Search over share of Si replaced by Ge for a target lattice parameter c in SiO2 (P4_2/mnm)

The target is a lattice parameter c of 2.695 Å for SiO2 (P4_2/mnm), within 0.010 Å. To find the share of Si replaced by Ge that gives it, runs with MACE-MPA-0 in MACE 0.3.16 were made. Only the following settings are available for the runs: 0, 25, 50, 75 and 100 %.

At 50 %, the first run gives 2.804 Å. Too high so far. A single run cannot show the direction, so the next run is at 75 %, which gives 2.854 Å. At 25 %, on the opposite side, the result is 2.751 Å. Moving further in the same direction, to 0 %, yields 2.698 Å. This lies within the tolerance, and the search ends here.